Of 8 crystals that contain aluminium, one is sought whose band gap is 0.828 eV, within 0.200 eV. Runs use GLLB-SC in GPAW, one candidate after another. Geometries come from an earlier relaxation with PBE. Below are the candidates and their already known mean atomic mass.

| candidate | mean atomic mass (u) |
|---|---|
| AlP (zinc blende) | 29.0 |
| AlB2SbP2 (P3m1) | 38.7 |
| SrZrAl2O6 (Imm2) | 32.9 |
| AlCo4CuSe8 (F-43m) | 68.4 |
| ScAl2Ga3N6 (P31m) | 32.7 |
| AlInP2 (P-4m2) | 50.9 |
| Al2O3 (R-3) | 20.4 |
| Al7GaN8 (P3m1) | 23.2 |

Earlier results for crystals that contain aluminium show that those with a higher mean atomic mass mostly have a smaller band gap. This guides the choice here, though the rule is drawn from crystals that contain aluminium only.

First candidate: AlP. It gives 2.831 eV.

Too high. The next candidate should have a higher mean atomic mass, so AlB2SbP2 (38.7 u) is tried. It gives 0.760 eV.

The crystal matches the target of 0.828 eV, so no further crystals need checking.